At which strain along [100] under uniaxial stress does the band gap of Cu2Ag2SO (Cmm2) come to 2.15 eV, within 0.01 eV? The following runs with B3LYP in VASP settle this. The relaxation of the structures was carried out with PBE, before the calculations reported here. The available settings are -3, -2, -1 and 0 %. Calculations at any other setting cannot be requested.

The search begins with a run at 0 %, which gives 2.28 eV. The first run used the setting at one end of the available range, and its result was too high. That leaves only the settings on one side, so the workflow moves on to −1 %, which gives 2.24 eV. Fitting a straight line to the last two runs places the target at about −3.3 %. We take −3 %, the nearest available setting, which yields 2.15 eV. With that, the target is reached within the tolerance and the workflow stops.